Identifying a crystal of suitable lattice parameter a among crystals with the zinc-blende structure that contain germanium

This section searches 9 crystals with the zinc-blende structure that contain germanium for a lattice parameter a of 5.85 Å, with a tolerance of 0.02 Å. Each candidate is calculated in turn with PET-OMat-S using UPET 0.3.1. The candidates and their known mean atomic mass are listed in the table below.

```
candidate  mean atomic mass (u)
PdGe                      89.53
TiGe                      60.25
GePb                     139.91
SiGe                      50.36
CoGe                      65.78
TaGe                     126.79
GaGe                      71.18
GeC                       42.32
NiGe                      65.66
```

Earlier results for crystals with the zinc-blende structure that contain germanium show that those with a higher mean atomic mass mostly have a larger lattice parameter a. This guides the choice of candidates. Starting with GePb, the lattice parameter a is found to be 6.45 Å. This result is too high, so the next candidate has a lower mean atomic mass: PdGe, with 89.53 u. It gives 5.65 Å. The result lies below the target. The search therefore moves to TaGe, whose mean atomic mass is higher at 126.79 u, and obtains 5.84 Å. The crystal therefore meets the requirement, and no further candidate is examined.